The task is to identify, from 13 crystals of space group Imm2 that contain nitrogen, a crystal whose Young's modulus equals 272.0 GPa within 10.0 GPa. I proceed candidate by candidate, calculating the Young's modulus with PET-MAD-S 1.6 in UPET. The table below gives the formation energy for each candidate, as obtained in earlier calculations.

```
candidate    formation energy (eV/atom)
YScInN3                         -1.3642
Zr4NbC3N2                       -1.3714
Al2Ga3As3N2                     -0.4417
Ga2In3N5                        -0.3004
In5AsN4                         -0.0705
Ti2Al2CN                        -0.6813
Ta2NbN3                         -1.3606
AlIn2AsN2                       -0.3867
TaNbCN                          -0.9160
HfTi4CN4                        -1.8134
B5As3N2                         -0.0357
In3AsPN                         -0.1513
Al2Ga3Sb3N2                     -0.1474
```

Among crystals of space group Imm2 that contain nitrogen, a higher formation energy has mostly gone together with a lower Young's modulus in earlier results, and I let this guide my choice. A first calculation, for Ga2In3N5, gives 187.8 GPa. Since the value falls short of the target, the next candidate should have a lower formation energy. I chose Ti2Al2CN (-0.6813 eV/atom) and obtained 268.8 GPa. This is the crystal I was looking for, so the search ends here, after two runs.